The target is a mean nearest-neighbour distance of 1.8542 Å for Be2C (antifluorite), within 0.0030 Å. The setting to vary is the pressure. Each run uses PBEsol in VASP 6.6.1. We can run the calculation at 0, 5, 10, 15 and 20 GPa only.

The calculation at 0 GPa comes first. It gives 1.8687 Å. So far the value is too high. Since pressure usually brings the atoms closer together, we move to 5 GPa. The result is 1.8542 Å. That is close enough. The search took two runs.